### Density of crystals of space group P3m1: selection of a candidate

The aim is to find which of 15 crystals of space group P3m1 has a density of 13.52 g/cm³, within 0.30 g/cm³. The density is calculated for one candidate at a time with PET-OMat-S in UPET.

The table lists the mean atomic mass of the candidates, which is already available.

| candidate | mean atomic mass (u) |
|---|---|
| Ti2CrMo5N8 | 46 |
| Ga8AsN7 | 46 |
| Al4In4Sb5As3 | 88 |
| NbW3CN3 | 87 |
| Ni5Ru3Si2Ge2 | 67 |
| B3SbAsP | 43 |
| CoNiMo | 71 |
| Ga6SbP5 | 58 |
| YGaN2 | 47 |
| NbVN2 | 43 |
| YAl3B2N6 | 23 |
| ZrTiMoN3 | 46 |
| Ni2CuPt | 94 |
| WSi2GeO8 | 37 |
| AlGa2Sb2N | 71 |

Among crystals of space group P3m1, a higher mean atomic mass has mostly gone together with a higher density in earlier results, and the choice was made accordingly.

ZrTiMoN3 is calculated first. Its density is 7.24 g/cm³. Since the value is too low, the next candidate should have a higher mean atomic mass. NbW3CN3 (87 u) is chosen and gives 13.62 g/cm³. With this result the search is complete: this crystal is the one required.